Finding the isotropic strain that gives KF (rock salt) a target shortest interatomic distance

Using PBE in the unnamed plane-wave code, we looked for the isotropic strain at which the shortest interatomic distance of KF (rock salt) equals 2.792 Å to within 0.006 Å. The calculations can only be carried out at -3, -2.5, -2, -1.5, -1, 0, +0.5, +1, +1.5, +2, +2.5 and +3 %, so the answer has to come from among these settings.

The search begins at 0 %, where the value is 2.710 Å. Our current value is too low. Physics points the way here: stretching the lattice lengthens the bonds. Following that, we moved to +3 % and obtained 2.792 Å. That is close enough to the target of 2.792 Å, and no further runs are needed.